In this section I look among 12 crystals of space group P6_3/mmc for one whose elastic constant C33 is 134.1 GPa, to within 9.0 GPa. Each candidate was calculated in turn with SevenNet-0, using SevenNet. For each candidate I already have the volume per atom from previous calculations, which the following table lists.

| candidate | volume per atom (Å³) |
|---|---|
| Na2Se | 23.446 |
| V2Mo | 14.191 |
| CuInS2 | 23.400 |
| MnHI | 25.706 |
| LaCuO2 | 18.298 |
| GaBiO3 | 13.845 |
| Na2Te | 28.305 |
| ScTlS2 | 23.446 |
| Na2S | 20.720 |
| AlInS3 | 21.239 |
| Zn4AlInO7 | 12.032 |
| Zr2SnC | 18.274 |

To choose among the candidates, I rely on a trend seen in earlier results for crystals of space group P6_3/mmc: where the volume per atom is larger, the elastic constant C33 is mostly lower.

The search starts with ScTlS2. Its elastic constant C33 is 89.4 GPa.

As the value is too low, I went on to AlInS3, whose volume per atom of 21.239 Å³ is smaller. The calculation gives 132.9 GPa.

I thus arrive at AlInS3, whose value of 132.9 GPa meets the target of 134.1 GPa.